At what thickness of a film with (001) faces is the band gap of NaBF4 (Cmcm) equal to 7.923 eV, within 0.009 eV? We answer with PBE runs in CP2K. All crystal structures had first been relaxed with r2SCAN. Runs are possible only at 3.4, 6.9, 10.3 and 13.7 Å.

A first run at 3.4 Å yields 7.528 eV. The first run, at an end of the range, falls short, so the remaining candidates all lie on one side of it. The next, 10.3 Å, yields 7.900 eV. The last step pointed the right way but stopped short. At 13.7 Å, further on, the result is 7.923 eV. This lies within the tolerance, so the search ends after three runs.